At which biaxial strain in the (0001) plane does the strain normal to the plane of ZrSiC2 (P3m1) reach 0.6 %, within 0.1 %? PBE calculations in VASP answer this. Calculations are available only at the following settings: -2, -1, +1 and +2 %.

At +1 %, the first run yields -0.6 %. It is known that a crystal that is stretched in a plane usually gets thinner across it. As the value is too low, the search moves to -2 % and obtains 1.2 %.

A straight line through the last two runs reaches the target at about -1.0 %. The nearest available setting, -1 %, gives 0.6 %. The result meets the target of 0.6 % within the tolerance, so no further run is needed. The search took three runs.